# Finding the biaxial strain in the (0001) plane at which Si3N4 (P6_3/m) reaches a chosen in-plane stress

Calculations with PBEsol in VASP 6.6.1 are used to find out which biaxial strain in the (0001) plane brings the in-plane stress of Si3N4 (P6_3/m) to -5.843 GPa, to within 1.000 GPa. No settings other than -2, -1, +1 and +2 % can be used in the calculations.

At +1 %, the first calculation gives 5.411 GPa. At this stage the value is too high. Since more stretching needs more tensile stress, the search moved to -1 %, and the calculation there gave -5.620 GPa. With this value inside the tolerance, the search is finished.